Search among crystals that contain caesium for a target volume per atom

Which of 14 crystals that contain caesium has a volume per atom of 42.644 Å³, within 0.900 Å³? The volume per atom is calculated with r2SCAN in VASP, one candidate at a time.

The mean atomic mass of every candidate is already known and is listed below.

```
candidate               mean atomic mass (u)
CsClO3 (Pnma)                             43
CsRbBr2 (P-3m1)                           95
CsGeI3 (P4/mbm)                          117
Cs2GePbO4 (C2)                            76
Cs2CdHgBr6 (Fm-3m)                       106
Cs3ScBr6 (Fm-3m)                          92
CsCdBr2Cl (P4/mmm)                        88
Cs2CdPbBr5Cl (Pmmm)                      102
Cs2SnPbBr4Cl2 (I4/mmm)                    98
Cs2SnPCl (P-6m2)                          90
Cs2SiCl6 (Fm-3m)                          56
CsCdP3O6 (R3)                             39
CsRbH2 (P4/mmm)                           55
Cs3MnBr5 (I4/mcm)                         95
```

For crystals that contain caesium, earlier results link a higher mean atomic mass to a larger volume per atom in most cases. Candidates are chosen with this in mind.

The first candidate is Cs2GePbO4. Its volume per atom comes out as 24.651 Å³. This is too low, so the next candidate has a higher mean atomic mass: CsGeI3, with 117 u. It gives 42.116 Å³. The search ends with this crystal.